**Si3SnC2 (P3m1): biaxial strain in the (0001) plane needed for a chosen in-plane stress**

This search looks for the biaxial strain in the (0001) plane that brings the in-plane stress of Si3SnC2 (P3m1) to −5.89 GPa, within 0.60 GPa, using r2SCAN in the unnamed plane-wave code. Possible settings: -2.4, -1.2, +1.2 and +2.4 % only.

At +2.4 % the result is 5.70 GPa. More stretching needs more tensile stress. With the current value too high, that points to +1.2 %, which gives 2.95 GPa. By a straight line through the last two points, the target lies at about −2.7 %. The run at −2.4 %, the closest setting available, gives −5.57 GPa. The search ends with this run, as the result lies within the tolerance.